This search looks for the share of S replaced by Te that gives Zn5CdSe3S3 (Cm) a mean nearest-neighbour distance of 2.5162 Å, within 0.0060 Å. All runs use Stillinger-Weber in LAMMPS 22 Jul 2025. Only a fixed set of settings is available for runs, namely 0, 33.3, 66.7 and 100 %.

Our first run is at 0 %, with a result of 2.4046 Å. With the first run at one end of the range and its value too low, the remaining choices all lie on one side. Running 66.7 % gives 2.4737 Å. Right direction, but still short of the target. We continue to 100 % and get 2.5203 Å. This falls inside the tolerance, so the search is finished. If we interpolate between the runs, the value would be exactly 2.5162 Å at about 97.1 %.